Identification among crystals of space group Pmc2_1 of a crystal with a given band gap

From a set of 11 crystals of space group Pmc2_1, a crystal with a band gap of 0.4 eV (tolerance 0.1 eV) is sought. The calculations are carried out with LDA in CP2K 2026.2, for one candidate at a time. The calculations start from structures that had already been relaxed at the PBEsol level. For all candidates, the mean atomic mass is available in advance, as shown below.

```
candidate  mean atomic mass (u)
CoAgSi2                   55.74
B2PN                      16.65
GaAlP2                    39.66
AlBN2                     16.45
MnCrAs2                   64.19
FeNiB2                    34.04
Ni2SiGe                   54.53
ZrTiSi2                   48.82
Pb2TeSe                  155.24
GaAlSb2                   85.06
GaAlN2                    31.18
```

The search is guided by earlier results for crystals of space group Pmc2_1: in these, a higher mean atomic mass is mostly accompanied by a smaller band gap. For the first candidate, B2PN, the calculation yields 0.8 eV. With the value too high, GaAlN2 is chosen next for its higher mean atomic mass of 31.18 u. The calculation returns 3.0 eV. For GaAlN2 the value moved in the wrong direction. This indicates that the mean atomic mass does not fully determine the result, and the search goes on. With the value too high, GaAlSb2 is chosen next for its higher mean atomic mass of 85.06 u. The calculation returns 0.4 eV. This crystal therefore meets the target of 0.4 eV within the tolerance and is the one sought.